**Search among crystals of space group Pm-3m for a target bulk modulus**

This section searches 11 crystals of space group Pm-3m for a bulk modulus of 181 GPa, within 6 GPa. Each candidate is calculated in turn with r2SCAN in GPAW 26.7.0.

For each candidate, the volume per atom is already known from previous calculations. The table collects these values.

```
candidate,volume per atom (Å³)
Ta3NbC4,11.16
Se,22.23
Li4BrCl3,17.79
Li3TlTe3,30.83
Ca3AsI3,34.62
Ca3AsCl3,27.16
CeB6,9.95
Te,32.19
BaSr3S4,29.21
Ca3AsBr3,29.76
NaLi3Br4,22.39
```

The choice of candidates is guided by earlier results. For crystals of space group Pm-3m, those with a larger volume per atom mostly have a lower bulk modulus.

The first candidate is Li3TlTe3. Its bulk modulus comes out as 29 GPa. The target is higher than this. A smaller volume per atom is needed. Li4BrCl3, with 17.79 Å³, yields 34 GPa. This result is too low. A crystal with a smaller volume per atom is therefore next. This is CeB6, with a volume per atom of 9.95 Å³. It gives 177 GPa. The result matches the target of 181 GPa within the tolerance. The search ends with this crystal.